For AlBiO3 (R3c), the biaxial strain in the (0001) plane is varied until the in-plane stress equals 3.395 GPa within 0.800 GPa. Each run uses PBEsol in GPAW. For this search, runs are limited to -2, -1, +1 and +2 %.

Run 1 is made at +2 %. Result: 7.449 GPa.

With the result too high, the search turns to the side indicated by physics: more stretching needs more tensile stress. Accordingly, −1 % is run next and returns −4.153 GPa.

Fitting a straight line to the last two results puts the target near +1.0 %. The run is made at +1 %, the nearest available setting, and gives 3.887 GPa.

That lies within the tolerance, so no further run is needed. Total: three runs.